The question was which of 11 crystals that contain nitrogen had a density of 13.069 g/cm³, within 0.300 g/cm³. The density was calculated with MACE-MPA-0 in MACE, one candidate at a time.

The values of the mean atomic mass, known in advance for each candidate, are collected below.

| candidate | structure | mean atomic mass (u) |
|---|---|---|
| Ta5Cr2WN8 | C2/m | 81.54 |
| ZrHfCN | P1 | 73.93 |
| Lu2In3N5 | Immm | 76.44 |
| Ta5Nb5N12 | P321 | 69.88 |
| TaNbN2 | P-6 | 75.47 |
| Zr2Hf2TiN5 | R-3m | 65.73 |
| Zn2SiGeN4 | Pc | 35.94 |
| WMoN | I4_1md | 97.93 |
| ZrSi2N4 | Pm | 29.06 |
| YSc3AlN5 | Imm2 | 32.08 |
| Y2Sc3N5 | R-3m | 38.27 |

In choosing among the candidates, use was made of earlier results for crystals that contain nitrogen: those with a higher mean atomic mass had mostly shown a higher density.

Starting with Zn2SiGeN4, the calculation gave 5.312 g/cm³. The result fell short of the target, and a candidate with a higher mean atomic mass was chosen, Ta5Cr2WN8 at 81.54 u. This gave 13.218 g/cm³. After two runs, Ta5Cr2WN8 was found to meet the target, with 13.218 g/cm³.